For TiTaWSi6 (P2), we search for the strain along [001] under uniaxial stress that gives a density of 7.849 g/cm³, within 0.020 g/cm³, using PBEsol as implemented in VASP 6.6.1. We compute this quantity only at -3, -1.5, 0, +1.5 and +3 %.

The search begins at 0 %, which yields 7.774 g/cm³. Because stretching a crystal usually lowers its density and the present value is too low, we choose -1.5 % as the next setting. It gives 7.856 g/cm³. This result lies within the tolerance, and the search ends.